This search goes through 15 crystals that contain aluminium until one reaches a minimum direct gap of 4.0 eV within 0.1 eV. Calculations use LDA in SIESTA, one candidate at a time. Structures come from an earlier relaxation with PBEsol.

Known values of the mean atomic mass for the candidates:

| candidate | mean atomic mass (u) |
|---|---|
| Sc4Al2GaInN8 (P2/m) | 33.1 |
| Al3Ga3In2N8 (Pm) | 39.5 |
| Al2In3SbP4 (Cm) | 64.4 |
| ScAlO3 (R32) | 24.0 |
| Al7GaN8 (Pm) | 23.2 |
| Al5GaN6 (P31m) | 24.1 |
| Al4GaBi3O12 (R3) | 49.8 |
| Zn2Al3GaO8 (Cm) | 29.2 |
| TaAlO4 (P2_1) | 45.3 |
| ScAlIn2N4 (Pm) | 44.7 |
| Ga3AlN4 (R-3m) | 36.5 |
| Sr2NbAlO6 (P4/mmm) | 39.1 |
| AlGaInAs3 (Imm2) | 72.7 |
| AlGaIn2O6 (P-6m2) | 42.2 |
| AlInAs2 (R3m) | 72.9 |

In earlier results for crystals that contain aluminium, the minimum direct gap is mostly smaller where the mean atomic mass is higher. The search relies on this within these crystals. For Al4GaBi3O12, the first candidate, the calculated minimum direct gap is 2.6 eV. The value falls short. Sc4Al2GaInN8, with a lower mean atomic mass of 33.1 u, is tried next and gives 0.7 eV. This runs against the rule of thumb. The result for Sc4Al2GaInN8 lies further from the target, so the mean atomic mass does not tell the whole story. Since the value is too low, we choose Al7GaN8, whose mean atomic mass is lower at 23.2 u. The result is 4.0 eV. With this result, the sought crystal is found and the search is complete.